Using UPET 0.3.1 with PET-MAD-S 1.6, several runs were made to find the biaxial strain in the (001) plane at which Cu3Ag (C2/m) has a volume per atom of 13.21 Å³, allowing a difference of 0.01 Å³. Only a fixed set of settings is available for the runs, namely -1.2, 0, +1.2 and +2.4 %.

The value at +1.2 %, the first setting tried, is 13.14 Å³. Because stretching a crystal usually gives it more volume, and the value at this point is too low, it makes sense to move to +2.4 %. This run gave 13.21 Å³. This result is close enough to the target of 13.21 Å³, and the search stops after two runs.